We want to find the strain along [001] under uniaxial stress at which the mean nearest-neighbour distance of Al2GaInN4 (Cm) reaches 1.9402 Å, within 0.0007 Å. To answer this, we run PBE+D4 calculations in CP2K. Keep in mind that runs are possible at 0, +1.5, +3 and +4.5 % and at no other settings.

We begin at +3 %, which gives 1.9360 Å. We know that stretching a crystal usually moves its atoms apart. With the current value too low, this points to +4.5 % as the next setting, and the run there gives 1.9402 Å. That lies close enough to the target of 1.9402 Å, and the search is complete after two runs.